Calculations with HSE06@PBE in GPAW are made, one candidate after another, to find which of 11 crystals that contain aluminium reaches a band gap of 1.995 eV within 0.090 eV. Structural relaxation preceded these calculations and was carried out with PBEsol. As a guide, the table below gives the mean atomic mass, which is known for every candidate:

```
candidate	mean atomic mass (u)
AlGa5As2P4 (Cm)	54
Al7GaN8 (P4/mmm)	23
AlIn3AsP3 (Cm)	67
Al3InP4 (I-42m)	40
AlGa2In3N6 (Cm)	50
Al2Ga2Sb3As (Fmm2)	79
Al2InP3 (P3m1)	44
Al2Ga3In3As8 (Pm)	75
Ta3Al3N8 (Pm)	53
AlGa5As3P3 (Pmm2)	58
Y2Al4GaInN8 (C2/m)	36
```

Within crystals that contain aluminium, earlier calculations show that a smaller band gap mostly accompanies a higher mean atomic mass. Candidates are chosen with this in mind.

The first calculation concerns Al7GaN8, and the result is 4.085 eV.

Since the value is too high, AlGa5As3P3 is calculated next, its mean atomic mass (58 u) being higher. The result is 2.027 eV.

Since this result is within the tolerance, the crystal in question is the one looked for.